At which strain along [111] under uniaxial stress does the transverse strain of Ga3AlN4 (P-43m) come to −0.17 %, within 0.02 %? Calculations with PBE in VASP are used to answer this. Runs are possible at -1, -0.5, +0.5 and +1 % only, so the answer has to be one of these settings.

The first run, at −1 %, gives 0.17 %. With the value too high, the choice of the next setting follows from the fact that a crystal that is stretched in one direction usually shrinks across it. It is −0.5 %, with a result of 0.08 %. Drawing a straight line through the last two results puts the target at about +0.89 %. Of the available settings, +1 % is nearest, and it gives −0.16 %. This is within the tolerance, and the search ends after three runs.